Runs with PBEsol in VASP 6.6.1 determine the biaxial strain in the (0001) plane at which K4BrCl3 (R-3m) has an effective hole mass of 2.213 mₑ, within 0.010 mₑ. Only the settings 0, +1, +2 and +3 % are available for this search.

The first run, at 0 %, gives 2.093 mₑ. The opening run takes the outermost setting and falls short of the target. No setting lies further out, so the next candidate is +1 %. It gives 2.215 mₑ.

This meets the target of 2.213 mₑ within the tolerance, so no further run follows. Interpolation between the runs places exactly 2.213 mₑ at about +0.98 %.